r2SCAN calculations in VASP are used to find the share of W replaced by Nb that gives W2Te3S (single layer) a work function of 5.13 eV. A result within 0.01 eV counts as a match. Only 25, 50, 75 and 100 % can be used as settings.

At 25 %, the first result is 5.04 eV. An extreme setting was tried first. The value it gave was too low. Only one direction is left open. With 50 %, the value is 5.13 eV. The result of 5.13 eV at 50 % meets the target of 5.13 eV. In total the search needed two runs.